You want to know what strain along [001] under uniaxial stress brings the density of ZrMoSi4 (P2) to 5.57 g/cm³, give or take 0.01 g/cm³. I find out with PBE in Quantum ESPRESSO 7.5. I can run the calculations at -1.6, -0.8, 0, +0.8 and +1.6 % and at no other settings.

The first result, at 0 %, is 5.51 g/cm³.
So far the value comes out too low. I choose −1.6 % next because stretching a crystal usually lowers its density, and it gives 5.57 g/cm³.
That is within the tolerance, and the search stops here.